The aim of this search is a density of 4.635 g/cm³ within 0.200 g/cm³ among 14 crystals of four elements. The density of each candidate was calculated individually with optB88-vdW in CP2K.

The following table lists the mean atomic mass of each candidate, which was known before the search.

```
candidate	structure	mean atomic mass (u)
In6Sb3AsP2	P31m	99
Zn2CdSeS2	I-4m2	64
YTaCu2Si4	P4mm	64
Mg2Cd2TeS3	R3m	62
Cs2TeBrF6	Fm-3m	59
TaReTe2S2	P3m1	114
Nb4TeSe4S3	P3m1	76
AlGaSbAs	Pmm2	73
ZrNbTe2S2	P2/m	84
CuAgTcCl6	R3	53
Zn2SiGeSb4	I-4	90
TaMoCN	R3m	76
KAg2PS4	I-42m	52
HgSiBiN	P3m1	113
```

I picked the next candidate using a trend seen in earlier results for crystals of four elements, where those with a higher mean atomic mass mostly also have a higher density.

1. For the first candidate, TaMoCN, the calculation gives 11.534 g/cm³.
2. Since the result exceeds the target, the next candidate has a lower mean atomic mass. I took KAg2PS4 (52 u) and obtained 3.754 g/cm³.
3. A linear estimate from the last two points gives a mean atomic mass of about 55 u, so I chose CuAgTcCl6, whose mean atomic mass of 53 u is the nearest among the remaining candidates. This gives 4.034 g/cm³.
4. To raise the result, I turned to Cs2TeBrF6, which has a higher mean atomic mass of 59 u. Its result is 3.968 g/cm³.
5. Contrary to expectation, Cs2TeBrF6 ends up further from the target, a reminder that the mean atomic mass is not all that counts. I continued from this point. To raise the result, I turned to Zn2CdSeS2, which has a higher mean atomic mass of 64 u. Its result is 4.583 g/cm³.

The calculation for Zn2CdSeS2 gives 4.583 g/cm³, which meets the target of 4.635 g/cm³.